### Selection by effective hole mass among crystals of three elements

The task is to find which of 15 crystals of three elements has an effective hole mass of 0.688 mₑ, within 0.070 mₑ. The effective hole mass is calculated for one candidate at a time with PBEsol in GPAW. The band gap of each candidate is known from earlier calculations and is listed below.

| candidate | structure | band gap (eV) |
|---|---|---|
| Al3InAs4 | Cc | 1.2 |
| Mg2SiO4 | P-3m1 | 4.7 |
| AlGa2As3 | Cc | 0.9 |
| CsAu3O2 | P-3m1 | 1.7 |
| KAgBr2 | P-3m1 | 2.1 |
| TiGe3O6 | P4/mmm | 1.8 |
| CaZn3S4 | P3m1 | 1.9 |
| Mg2SnS3 | P-3m1 | 0.9 |
| CsIF2 | R-3m | 2.5 |
| Ba3As2S8 | P-3m1 | 0.8 |
| V2ZnO6 | C2/m | 2.2 |
| KAgI2 | P-3m1 | 2.2 |
| In6AsP5 | Cm | 0.4 |
| AlBP2 | R3m | 0.3 |
| Cs5RbI6 | P-3m1 | 3.9 |

In earlier work on crystals of three elements, crystals with a larger band gap have mostly shown a larger effective hole mass. The next candidate is chosen with this in mind.

1. Starting with TiGe3O6, the result was 1.421 mₑ.
2. The value lies above the target. The next calculation was for Ba3As2S8, which has a smaller band gap (0.8 eV), and the result was 0.640 mₑ.

The result matches the target of 0.688 mₑ, so this is the crystal that was looked for. The search took two runs.